Calculations with r2SCAN, carried out in VASP, are used to find the share of Ge replaced by C at which SiGe (zinc blende) has a mean nearest-neighbour distance of 1.93 Å, to within 0.02 Å. At settings other than 0, 25, 50, 75 and 100 %, no runs could be done.

The search begins at 75 %, where the result is 1.99 Å. This value is too high. Since a single run does not indicate in which direction to proceed, a second run is made at 100 %. It gives 1.89 Å. The target of 1.93 Å falls between the results for 75 % and 100 %, two adjacent settings, and outside the tolerance of both. The result for 100 %, 1.89 Å, is the closer. Connecting the two results by a straight line gives about 90 % as the point where the target is reached.